At which biaxial strain in the (001) plane does the volume per atom of SnSiO4 (C222_1) reach 16.86 Å³, within 0.04 Å³? Calculations with PET-MAD-S 1.6 in UPET answer this. The data set covers -1, 0, +1 and +2 % and no other settings.

First run: at 0 %, 16.34 Å³. The current value is too low. The next setting is +1 %, because stretching a crystal usually gives it more volume. The result is 16.60 Å³. Drawing a straight line through the last two results puts the target near +2.0 %. The closest setting we can use is +2 %. The result is 16.84 Å³. The target is met within the tolerance. The search ends after three runs.